The aim is to find the biaxial strain in the (100) plane at which NiPd2PtGe4 (Pm) reaches a density of 9.937 g/cm³, to within 0.020 g/cm³. We use SevenNet-l3i5 calculations, run in SevenNet 0.13.0. Calculations are only available at the following settings: -3, -1.5, 0, +1.5 and +3 %.

Our first run is at 0 % and gives 9.850 g/cm³.

With the value too low at this point, the physics helps: stretching a crystal usually lowers its density. Following that, the next setting is -1.5 %, which gave 9.940 g/cm³.

This meets the target of 9.937 g/cm³ within the tolerance, so no further runs are needed.